The search varies the biaxial strain in the (001) plane until the band gap of SrTiO3 (I4/mcm) matches 1.945 eV within 0.010 eV, using PBE in VASP. Only the settings -3, -2, -1 and 0 % are available for this search.

At 0 %, the first calculation gives 1.879 eV. The first result, from a setting at the end of the range, lies below the target. The remaining settings all lie on one side, and the search picks -1 % from them. This run returns 1.952 eV. The value falls within the tolerance of the target, which ends the search. An interpolation between the runs puts the exact value of 1.945 eV near -0.90 %.